Aim: find the biaxial strain in the (001) plane at which Li2MnCoP2 (P-4m2) has a strain normal to the plane of 0.68 % (tolerance 0.07 %). Method: PBE, run in VASP. Calculations are limited to the settings -1, -0.5, +0.5 and +1 %.

The first calculation, at +0.5 %, comes out at -0.37 %. -1 % next, because the value is too low and a crystal that is stretched in a plane usually gets thinner across it. Result: 0.72 %. That meets the target of 0.68 % within tolerance. No further runs needed. The runs, interpolated, would give exactly 0.68 % at about -0.945 %.